Calculations with LDA in CP2K 2026.2 were run for CsRbTeI6 (F-43m) to find the strain along [001] under uniaxial stress giving a band gap of 0.67 eV, within 0.01 eV. Runs could be carried out only at 0, +1.5, +3 and +4.5 %.

The first run, at +1.5 %, gave 0.72 eV. Because the value was too high and one run could not tell the direction, the next run was placed at 0 %. It gave 0.78 eV. From the last two runs, a linear estimate placed the target near +2.7 %. We used the closest available setting, +3 %, and obtained 0.67 eV. This met the requirement, and no further runs were made.